## Finding the biaxial strain in the (001) plane at which Hf5C2N3 (C2/m) reaches a chosen volume per atom

For Hf5C2N3 (C2/m), we look for the biaxial strain in the (001) plane at which the volume per atom comes to 11.26 Å³, allowing a deviation of 0.04 Å³. Each run uses PBE in VASP. Calculations are available only at the following settings: -4.5, -3, -1.5 and 0 %.

A first calculation at -3 % returns 11.50 Å³.

The value so far is too high. Because stretching a crystal usually gives it more volume, the next setting should lie on the side this indicates, so we try -4.5 %. It gives 11.26 Å³.

Here the result meets the target within the tolerance, and the search is complete after two runs.